## Log: transverse strain of TiAl2Co2 (I4mm) as a function of strain along [100] under uniaxial stress

I am searching for the strain along [100] under uniaxial stress that brings the transverse strain of TiAl2Co2 (I4mm) to 0.67 %, within 0.07 %. Each run is a PBEsol calculation in VASP 6.6.1. The settings open to me are -2, -1, +1 and +2 %, and nothing else.

At +2 % the result is -0.72 %. Result is too low. From physics, a crystal that is stretched in one direction usually shrinks across it. Next I ran -1 %, and it gave 0.35 %. A straight line through the last two runs reaches the target at about -1.9 %. The nearest setting available is -2 %, which gives 0.70 %. This is within tolerance, so the search ends after three runs.